Finding the pressure that gives LaAs (rock salt) a chosen shortest interatomic distance

In this part I wanted to find out at which pressure the shortest interatomic distance of LaAs (rock salt) reaches 3.047 Å, within 0.010 Å. To answer this I ran calculations with r2SCAN in the unnamed code. The settings available to me were -2, -1, 0, 1.8, 4.2, 9, 18, 30, 45 and 60 GPa, and no others.

I began with a run at 18 GPa, which gave 2.919 Å. Because pressure usually brings the atoms closer together, and my value was too low, I tried 0 GPa next and obtained 3.101 Å. Using the last two runs for a linear estimate, I expected the target at roughly 5.3 GPa. At 4.2 GPa, the closest setting I had, the result was 3.045 Å. The result is within the tolerance, which ended the search after three runs.